Calculations with r2SCAN in VASP 6.6.1 are used to find the biaxial strain in the (001) plane at which the density of TiPt3 (Cu3Au type) matches 17.59 g/cm³, with a tolerance of 0.04 g/cm³. Runs were possible at -2.4, -1.2, 0, +1.2 and +2.4 % only, and the discussion below is confined to these settings.

As a starting point, the calculation at 0 % gives 17.39 g/cm³. At -2.4 %, the calculation gives 17.81 g/cm³. This setting was selected because the preceding value was too low and because stretching a crystal usually lowers its density. A straight line through the last two results reaches the target at about -1.1 %. The nearest available setting is -1.2 %, which gives 17.60 g/cm³. With this result, the target of 17.59 g/cm³ is met within the tolerance, and the search concludes after three runs.